# The band gap of SnS2 (P6_3mc) as the number of layers is varied

We sought the number of layers at which the band gap of SnS2 (P6_3mc) reaches 1.44 eV, within 0.01 eV. The band gap was calculated with RPBE+D3 in GPAW 26.7.0. All structures were first relaxed with PBE+D3(BJ). Only 1, 2, 3 and 4 layers are available as settings for the runs.

We started at 1 layer. This gives 1.67 eV. The first run, at one end of the range of settings, gave a value above the target. All remaining settings lay on one side of it. We therefore ran 3 layers next, which gave 1.44 eV. This meets the target within the tolerance. The search required two runs.